We seek a crystal with a band gap of 1.297 eV, within 0.100 eV, among 14 crystals that contain nitrogen. Each candidate is calculated in turn with WC, using GPAW 26.7.0. The crystal structures were relaxed beforehand with PBE. The following table gives the known mean atomic mass of each candidate.

| candidate | mean atomic mass (u) |
|---|---|
| BaNa2MgPNO8 (P3) | 27.2 |
| ScGa2B3N6 (P3m1) | 25.1 |
| Sc2InN3 (Immm) | 41.1 |
| SiGeN2O (Cm) | 28.9 |
| ScInN2 (R-3m) | 46.9 |
| CdSiN2 (R3m) | 42.1 |
| Sc2TaBiN4 (P-6m2) | 67.0 |
| YInB2N4 (Cm) | 35.2 |
| Hf5GeN8 (R-3m) | 76.9 |
| YGa2InN4 (Cm) | 49.9 |
| AlBPN (P3m1) | 20.7 |
| NbCrN (P4/nmm) | 53.0 |
| Ta2Nb4C3N3 (Pm) | 67.6 |
| Ta5N6 (P6_3/mcm) | 89.9 |

For crystals that contain nitrogen, the band gap has mostly decreased as the mean atomic mass increased in earlier results. The choice of the next candidate follows this pattern.

YInB2N4 is calculated first. The result is 0.625 eV. This result is too low. A crystal with a lower mean atomic mass is taken next. This is ScGa2B3N6, with a mean atomic mass of 25.1 u, and it gives 1.333 eV. This is the crystal that was looked for. No further candidate needs to be examined.